The aim is to find, among 11 crystals of three elements, one whose minimum direct gap equals 0.97 eV within 0.10 eV. Candidates are calculated one at a time with HSE06@PBE, using GPAW 26.7.0. All structures used here were relaxed beforehand with rev-vdW-DF2.

The table below gives the known mean atomic mass for every candidate.

| candidate | mean atomic mass (u) |
|---|---|
| W3MoS8 (P-6m2) | 75.3 |
| Zn2GeS3 (P3m1) | 49.9 |
| WMoS4 (Pmma) | 68.0 |
| Pb2Bi2Se5 (P-3m1) | 136.4 |
| ZnPtO2 (P4/nmm) | 73.1 |
| B2CS (P3m1) | 16.4 |
| Bi2TeSe2 (R-3m) | 140.7 |
| Mo2TeS3 (Pmn2_1) | 69.3 |
| ZnCdBr4 (P2/m) | 82.9 |
| LiAsO2 (P4mm) | 28.5 |
| ZnSn5O6 (P4mm) | 62.9 |

Earlier results for crystals of three elements link a higher mean atomic mass to a smaller minimum direct gap in most cases, and the candidates are chosen accordingly.

As the first candidate, Mo2TeS3 has a minimum direct gap of 1.08 eV. This is above the target, so a crystal with a higher mean atomic mass is next: ZnPtO2, with 73.1 u. It gives 2.15 eV. Contrary to the rule of thumb, ZnPtO2 moved the result away from the target. The mean atomic mass thus does not determine the outcome alone, and the search goes on. Being above the target, the result calls for a higher mean atomic mass. The next candidate, ZnCdBr4 at 82.9 u, gives 4.07 eV. The value for ZnCdBr4 lies further from the target than expected from the mean atomic mass. This shows that the mean atomic mass is not all that counts. The search proceeds. Since the result exceeds the target, the next candidate has a higher mean atomic mass. This is Bi2TeSe2 (140.7 u), which gives 0.99 eV. This crystal meets the target, and no further candidates are examined.